Zr3HfO8 (I-42m): finding the biaxial strain in the (110) plane that gives the wanted effective electron mass

At which biaxial strain in the (110) plane does the effective electron mass of Zr3HfO8 (I-42m) reach 1.00 mₑ, within 0.01 mₑ? I answered this with PBE calculations in VASP. Runs are possible at -1.6, -0.8, 0, +0.8 and +1.6 % and at no other settings.

Starting at 0 %, I get 0.84 mₑ. The value is below the target. To see which direction raises it, I ran +1.6 % next and got 1.00 mₑ. This meets the target of 1.00 mₑ within the tolerance, and I stopped after two runs.